The target is a mean nearest-neighbour distance of 2.577 Å for BaSrPb2S6 (I-42m), within 0.002 Å, and the variable to adjust is the pressure. Each run was a calculation with LDA in SIESTA. Because the available runs cover just 0, 1, 2 and 3 GPa, the question can only be answered to the resolution of these settings.

I started at 0 GPa, which gives 2.600 Å. It is known that pressure usually brings the atoms closer together. As the result up to this point was too high, this pointed towards 1 GPa, which gave 2.589 Å. A linear estimate based on the last two runs gives about 2.1 GPa. The nearest available setting is 2 GPa, and there the result is 2.578 Å. This lies close enough to the target of 2.577 Å, and the search was therefore stopped after three runs.